The search determines the pressure at which the density of ZrHf3O8 (Cmmm) reaches 10.235 g/cm³ to within 0.020 g/cm³, using r2SCAN calculations in VASP 6.6.1. Values exist only at 0, 5, 10 and 15 GPa, with no intermediate settings.

Initially, at 0 GPa, the value is 9.742 g/cm³. With the current value too low, the search moves to 5 GPa, because pressure raises the density. This setting gives 9.915 g/cm³.

A linear estimate places the target at about 14.2 GPa. The run at the nearest setting, 15 GPa, yields 10.236 g/cm³. This meets the target within the tolerance and concludes the search.